**Finding the pressure at which Al2O3 (R-3c) reaches a target lattice parameter a**

For Al2O3 (R-3c), the aim is to find the pressure at which the lattice parameter a comes to 4.796 Å, within 0.002 Å, using PBE calculations in GPAW 26.7.0. Within this work, runs are possible at 0, 1.5, 3, 4.5 and 6 GPa and at no other settings.

The first run, at 0 GPa, gives 4.823 Å. It is known that pressure usually shortens the lattice parameters. With the present value too high, the next run therefore uses 3 GPa, which yields 4.804 Å.

A straight line through the last two runs reaches the target at about 4.3 GPa. The nearest available setting is 4.5 GPa, and it gives 4.795 Å. Since this result is close enough to the target of 4.796 Å, the search ends.

All of the runs described so far are summarised below, in the sequence in which they were performed.

| pressure (GPa) | a (Å) |
|---|---|
| 0 | 4.823 |
| 3 | 4.804 |
| 4.5 | 4.795 |